Search among 12 crystals of space group R-3m for a Debye temperature of 378.74 K, tolerance 10.00 K. Method: PET-OMat-S in UPET, one candidate per run. The table lists the known mean atomic mass of each candidate.

<table>
<tr><th>candidate</th><th>mean atomic mass (u)</th></tr>
<tr><td>ZrMoN2</td><td>53.8</td></tr>
<tr><td>Pb2TeSe</td><td>155.2</td></tr>
<tr><td>Sc2TeSe</td><td>74.1</td></tr>
<tr><td>TlBiTe2</td><td>167.1</td></tr>
<tr><td>Ge2TeSe</td><td>88.0</td></tr>
<tr><td>Y2ScGaN4</td><td>43.6</td></tr>
<tr><td>ZnFe6Si</td><td>53.6</td></tr>
<tr><td>Pt4GeSe5</td><td>124.8</td></tr>
<tr><td>TlSbTe2</td><td>145.3</td></tr>
<tr><td>Mn5Si2</td><td>47.3</td></tr>
<tr><td>Ta5W2C7</td><td>96.9</td></tr>
<tr><td>NiPdGe4</td><td>75.9</td></tr>
</table>

The choice follows a trend seen in earlier results. For crystals of space group R-3m, those with a higher mean atomic mass mostly have a lower Debye temperature.

1. TlBiTe2 is calculated first and gives 134.70 K.
2. Below target. Next candidate: Ta5W2C7, whose mean atomic mass is lower at 96.9 u. Result: 504.99 K.
3. A linear estimate puts the target at about 120.8 u in mean atomic mass. The nearest candidate left is Pt4GeSe5, with 124.8 u. Result: 206.40 K.

Summary after three runs: the wanted crystal should have a mean atomic mass from 96.9 u to 124.8 u. This estimate comes from the results and the search rule. No remaining candidate fits the interval. The best result was 504.99 K, for Ta5W2C7.